Out of 13 crystals with the half-Heusler structure, which one has a linear thermal expansion coefficient at 300 K of 35.0 ×10⁻⁶/K (within 1.0 ×10⁻⁶/K)? To find out, we calculated the linear thermal expansion coefficient at 300 K for the candidates one after the other, using PET-OMAD-S in UPET. From earlier calculations we already know the bulk modulus for every candidate. These values are shown here:

| candidate | bulk modulus (GPa) |
|---|---|
| NaLiS | 44 |
| ZrCoAs | 150 |
| YNiBi | 87 |
| TiNiSi | 154 |
| YZnPb | 55 |
| KNaSe | 20 |
| LiCdBi | 38 |
| LiZnP | 68 |
| ScNiBi | 93 |
| PdPtSi | 196 |
| MgPdBi | 75 |
| TaRuSb | 192 |
| LiHgP | 60 |

Previous results for crystals with the half-Heusler structure suggest that the bulk modulus and the linear thermal expansion coefficient at 300 K tend to move in opposite directions: a higher bulk modulus mostly means a smaller linear thermal expansion coefficient at 300 K. We let this guide our choice.

The first candidate is MgPdBi, and its linear thermal expansion coefficient at 300 K comes out as 17.1 ×10⁻⁶/K. The value is below the target, so we picked KNaSe, which has a lower bulk modulus (20 GPa). Its result is 34.8 ×10⁻⁶/K. That is close enough, so this is the one.